The search is for a crystal among 14 crystals of two elements whose density is 7.2 g/cm³, within 0.2 g/cm³. Candidates are calculated one at a time with LDA in CP2K 2026.2. For all candidates, the mean atomic mass is known beforehand. It is listed below.

| candidate | mean atomic mass (u) |
|---|---|
| SbP2 (P2_1/m) | 61 |
| AlCu (R-3m) | 45 |
| Bi2Te3 (C2/m) | 160 |
| MnNi (Amm2) | 57 |
| Ni3Ge (Cu3Au type) | 62 |
| SiGe5 (P2_1) | 65 |
| Si3C (Cm) | 24 |
| InSb (NiAs type) | 118 |
| Ga3In5 (C2/m) | 98 |
| Al4O3 (P2_1/m) | 22 |
| MoTe2 (P2_1/m) | 117 |
| Si4Sn (R-3m) | 46 |
| ZrH2 (fluorite) | 31 |
| Sn3P2 (Pn-3m) | 84 |

Previous results for crystals of two elements show mean atomic mass and density rising mostly together, those with a higher mean atomic mass having a higher density. This guides the selection.

SbP2 is taken first, with a result of 5.1 g/cm³.

Since the value is too low, Ga3In5 is chosen next for its higher mean atomic mass of 98 u. It yields 7.3 g/cm³.

It is thus the crystal that was looked for.